Search among crystals of four elements for a specified band gap

The aim is to find which of 11 crystals of four elements has a band gap of 2.548 eV, to within 0.100 eV. The band gap is calculated for one candidate at a time with PBE in VASP. Earlier calculations give the following values of formation energy for the candidates.

```
candidate            formation energy (eV/atom)
SrMgTi2O6 (I4mm)                          -2.96
TiTaNbC3 (I4mm)                           -0.76
Sr2ScS3F (I4mm)                           -2.29
ScAl2GaSb4 (Cm)                           -0.19
CaSnB2O6 (R-3)                            -2.43
Mn3CoNiPd (P4mm)                          -0.08
Sr2AlBiO6 (P4/mmm)                        -2.15
TiAlCoIr (P4mm)                           -0.73
HfGeSn2O8 (Cm)                            -2.03
Ga3Ni3P4Cl4 (Imm2)                        -0.39
CaZr8Pb7O24 (Pm-3m)                       -2.55
```

In earlier work on crystals of four elements, those with a higher formation energy were mostly found to have a smaller band gap. Candidates are picked with this in mind.

1. The search starts with Mn3CoNiPd, which gives 0.000 eV.
2. With the value below the target, a candidate with a lower formation energy is needed, and Sr2AlBiO6 (-2.15 eV/atom) gives 0.000 eV.
3. The value falls short of the target, so the next candidate should have a lower formation energy. SrMgTi2O6, at -2.96 eV/atom, gives 2.531 eV.

This meets the target of 2.548 eV to within tolerance, and the search among the crystals ends.